### Picking a candidate from crystals of space group I4mm by net spin moment per atom

Which of these 8 crystals of space group I4mm has a net spin moment per atom of 0.28 μB, to within 0.02 μB? We find out by calculating candidates one after another with PBEsol in Quantum ESPRESSO. From earlier calculations, the candidates have the following values of volume per atom:

| candidate | volume per atom (Å³) |
|---|---|
| AlCoNi | 11.14 |
| AlCoPt | 12.75 |
| Cs2MnHF5 | 19.14 |
| CoCu3Ag | 12.24 |
| CoNi2Mo2 | 12.33 |
| Hf2CrCN2 | 10.95 |
| FeCoNi | 10.68 |
| CoNi2Pd2 | 12.21 |

Among crystals of space group I4mm, those with a larger volume per atom mostly have a smaller net spin moment per atom, judging by earlier results. That shapes which candidate we try.

For the first candidate, CoCu3Ag, the net spin moment per atom is 0.33 μB. Since the value is too high, we try AlCoPt, which has a larger volume per atom of 12.75 Å³. Result: 0.27 μB. So this is the one, and the search ends here.